At which biaxial strain in the (110) plane does the volume per atom of Cu2HgGeS4 (I-42m) reach 19.784 Å³, within 0.020 Å³? r2SCAN+SOC calculations in the unnamed code answer this. The accessible settings are limited to -1, -0.5, 0, +0.5 and +1 %.

Starting at 0 %, the value is 19.833 Å³. The current value is too high, and stretching a crystal usually gives it more volume. This points to -1 % as the next setting. It gives 19.596 Å³.

Since the target falls between the values at -1 % and 0 %, the run at -0.5 %, between them, comes next and gives 19.714 Å³. No setting meets the tolerance. The results for -0.5 % and 0 % bracket the target of 19.784 Å³, but neither lies within tolerance. The closest is 0 %, at 19.833 Å³. A straight line between the two results reaches 19.784 Å³ at about -0.21 %.